Aim of this series: the biaxial strain in the (0001) plane giving ZrNCl (R-3m) a volume per atom of 16.4 Å³ within 0.1 Å³, found from runs with LDA in CP2K. Runs were possible only at -4.5, -3, -1.5 and 0 %.

Run 1 was made at −3 % and gave 15.8 Å³.

Result too low. Because stretching a crystal usually gives it more volume, the search moved to 0 %, which returned 16.4 Å³.

This result was close enough to the target of 16.4 Å³, within the tolerance, and the search was finished.